Finding a target mean nearest-neighbour distance among crystals of four elements

Which of 12 crystals of four elements has a mean nearest-neighbour distance of 2.2759 Å, within 0.0300 Å? To find out, the mean nearest-neighbour distance is calculated for one candidate at a time with PBEsol in SIESTA.

We already have the mean atomic mass for all candidates, and it is listed below.

<table>
<tr><th>candidate</th><th>structure</th><th>mean atomic mass (u)</th></tr>
<tr><td>In6CoCu2Au3</td><td>P2/m</td><td>122.2</td></tr>
<tr><td>Sr2LaTaN4</td><td>C2/m</td><td>68.9</td></tr>
<tr><td>SiSnPb2P4</td><td>I-4</td><td>85.6</td></tr>
<tr><td>HgPb2TeSe2</td><td>Immm</td><td>150.1</td></tr>
<tr><td>ZrNbPb2O6</td><td>P4/mmm</td><td>69.5</td></tr>
<tr><td>Na3SbAs2Br2</td><td>Fmm2</td><td>62.5</td></tr>
<tr><td>BaCaSn2O6</td><td>P4/mmm</td><td>51.1</td></tr>
<tr><td>Li5MoP2N</td><td>P4/mmm</td><td>23.0</td></tr>
<tr><td>Mg2ZnCdO4</td><td>P4/mmm</td><td>36.3</td></tr>
<tr><td>CdSnSbBr</td><td>Pmmn</td><td>108.2</td></tr>
<tr><td>NaLiW2O4</td><td>C2/m</td><td>57.7</td></tr>
<tr><td>AlBSbAs</td><td>P3m1</td><td>58.6</td></tr>
</table>

For crystals of four elements, earlier results suggest that the mean atomic mass and the mean nearest-neighbour distance tend to rise together: a higher mean atomic mass mostly comes with a larger mean nearest-neighbour distance. This guides the choice of candidates. We start with CdSnSbBr, for which the calculation gives 3.0313 Å. Being above the target, the result points toward a lower mean atomic mass, so we calculate Li5MoP2N (23.0 u) and find 2.1758 Å. From the last two points, a straight line reaches the target at a mean atomic mass of about 33.0 u. We therefore calculate Mg2ZnCdO4, whose mean atomic mass of 36.3 u is closest, and obtain 2.2046 Å. Being below the target, the result points toward a higher mean atomic mass, so we calculate BaCaSn2O6 (51.1 u) and find 2.2064 Å. Since the value lies below the target, we turn to a crystal with a higher mean atomic mass, namely AlBSbAs with 58.6 u, and obtain 2.2474 Å. With that, the search is over, since this crystal matches the target within the tolerance after five runs.